Hf2V (P-3m1): adjusting biaxial strain in the (0001) plane to obtain a required density

For Hf2V (P-3m1), the question is which biaxial strain in the (0001) plane yields a density of 11.12 g/cm³, within 0.03 g/cm³. The answer is sought through PBE calculations performed with GPAW. The runs were restricted to -2, -1, 0, +1 and +2 %, and no other settings can be evaluated.

The run at 0 % returns 11.39 g/cm³. At this stage the result is too high. It is known that stretching a crystal usually lowers its density. The search therefore moves to +2 %, where the value is 11.14 g/cm³. With 11.14 g/cm³ at +2 %, the requirement is satisfied. In all, two runs were made.